For HfVO4 (P2_1/c), the strain along [010] under uniaxial stress is varied until the calculated transverse strain equals -0.669 % within 0.060 %. All runs use PBEsol in VASP 6.6.1. Calculations are available only at the settings -1.6, -0.8, +0.8 and +1.6 %.

A first calculation at -1.6 % gives a value of 0.639 %.

The value so far is too high. Since a crystal that is stretched in one direction usually shrinks across it, the next run used -0.8 %, which gave 0.320 %.

A straight line fitted to the previous two runs crosses the target at about +1.68 %. The next calculation uses the closest available setting, +1.6 %, and yields -0.644 %.

Since this value is within the tolerance of the target value, no further runs are needed.